Which of these 9 crystals that contain selenium has a minimum direct gap of 3.64 eV, within 0.10 eV? The minimum direct gap is calculated for one candidate at a time with G0W0@PBE in ABINIT. The geometries used here had been relaxed with PBEsol first.

For guidance, here is the known mean atomic mass of each candidate.

```
candidate     structure  mean atomic mass (u)
CsKMgSe2          P-4m2                 70.85
BeSe           wurtzite                 43.99
K2Se       antifluorite                 52.39
La2HSe2I           Pmm2                 93.94
La2SeO2           P-3m1                 77.76
MgCdSeS            P3m1                 61.94
HgPbSe2            P3m1                141.43
SrSe          rock salt                 83.30
MgSe        zinc blende                 51.64
```

The choice is guided by earlier results for crystals that contain selenium. There, crystals with a higher mean atomic mass mostly had a smaller minimum direct gap.

Candidate one is La2HSe2I, which gives 1.11 eV. The result is too low. We move to BeSe, whose mean atomic mass is lower at 43.99 u, and get 5.36 eV. Drawing a straight line through the last two results, the target should lie near a mean atomic mass of 64.21 u. The closest remaining candidate is MgCdSeS (61.94 u), which gave 2.99 eV. The linear estimate is a mean atomic mass of about 57.02 u. K2Se, whose mean atomic mass is 52.39 u, comes nearest and gives 3.96 eV. The window for the mean atomic mass is 52.39 u to 61.94 u, based on the results so far and the rule guiding the search. Checked against the untried candidates, it comes up empty. The nearest value we found was 3.96 eV, for K2Se. The search ends without a match.